The question addressed was at what biaxial strain in the (001) plane the strain normal to the plane of GaInP2 (P-4m2) would be -2.1 %, with a tolerance of 0.2 %. It was answered by a series of PBEsol calculations in Quantum ESPRESSO. The calculations were restricted to -2, -1, +1 and +2 %, and no other settings were available.

The initial setting was +1 %, for which -1.0 % was obtained. The current value was too high, and because a crystal that is stretched in a plane usually gets thinner across it, the search turned to the side this implied. At +2 % the result was -2.0 %. This met the target of -2.1 % within the tolerance, and no further runs were made.